### WMoTe4 (P-3m1): solving for the strain along [0001] under uniaxial stress at a given band gap

For WMoTe4 (P-3m1), which strain along [0001] under uniaxial stress brings the band gap to 1.05 eV, within 0.01 eV? Each trial is an HSE06@PBE calculation in GPAW. Structure relaxation was done separately, with rev-vdW-DF2. The available settings are -2, -1, 0, +1 and +2 %. There are no runs at any other setting.

The first run is at 0 % and gives 1.11 eV. -2 % next, since the result is too high and a single run shows no direction. It gives 0.99 eV.

A linear estimate from the last two runs gives about -1.0 %. The closest available setting is -1 %, and it gives 1.05 eV. That meets the target of 1.05 eV within the tolerance, which ends the search.